The maximum zone-centre phonon frequency without LO shift of crystals of three elements and the search for a target value

A maximum zone-centre phonon frequency without LO shift of 515 cm⁻¹, within 40 cm⁻¹, is the target. The 11 candidates are crystals of three elements, and each is calculated individually with r2SCAN in the unnamed plane-wave code. The volume per atom of each candidate is known from earlier calculations. The following table lists these values.

| candidate | volume per atom (Å³) |
|---|---|
| Al2InAs3 (P3m1) | 24.6 |
| CaSnO3 (R-3) | 13.4 |
| PtWGe2 (Heusler) | 15.1 |
| TaVN (P4/nmm) | 11.5 |
| HfVF6 (Fm-3m) | 16.8 |
| NaPN2 (I-42d) | 10.7 |
| SrZrO2 (R3m) | 19.2 |
| ZnGeSb2 (I-42d) | 28.5 |
| TiWN2 (P-6m2) | 9.9 |
| K2MgH4 (I4/mmm) | 15.5 |
| Al11InO17 (P6_3/mmc) | 10.7 |

Earlier results for crystals of three elements show that those with a larger volume per atom mostly have a lower maximum zone-centre phonon frequency without LO shift. This guides the choice of candidates.

The first calculation is for TiWN2. It yields a maximum zone-centre phonon frequency without LO shift of 634 cm⁻¹.

The result is above the target. The next candidate, TaVN, has a larger volume per atom of 11.5 Å³ and gives 554 cm⁻¹.

The result meets the target of 515 cm⁻¹ within the tolerance. This crystal is the one sought, and the search ends after two runs.